This section asks which of 15 crystals that contain lead reaches a band gap of 0.97 eV, to within 0.10 eV. Candidates are calculated one by one with HSE06 in VASP. Each crystal structure had first been relaxed using PBEsol. Each candidate's mean atomic mass is already available. The values are given below.

```
candidate                  mean atomic mass (u)
Zn4PbS5 (R3m)                              62.9
PbBiO3 (cubic perovskite)                  92.8
BaPbSe2 (P4/mmm)                          125.6
MgPb3Te2Se2 (P3m1)                        132.4
Pb2SbAs3O12 (P312)                         52.9
HfTi2Pb3O9 (Pm)                            69.3
LaPbTe2 (P4/mmm)                          150.3
GePbC2 (P3m1)                              76.0
ScPb2SbO6 (P4/mmm)                         67.7
Pb2SeS (P-3m1)                            131.4
SiPbSb2 (P3m1)                            119.7
HgPbSeS (P3m1)                            129.7
BaPbF4 (P4/mmm)                            70.1
PbZrO3 (Amm2)                              69.3
HgPb2Te3 (P-3m1)                          166.3
```

For crystals that contain lead, earlier results link mean atomic mass and band gap. Those with a higher mean atomic mass mostly have a smaller band gap. This relation guides the choice.

The first calculation is for Zn4PbS5. It yields a band gap of 1.44 eV. Since the result is too high, GePbC2 is chosen next for its higher mean atomic mass of 76.0 u. It yields 0.94 eV. With this result, the target of 0.97 eV is met within the tolerance. The crystal sought has thus been found.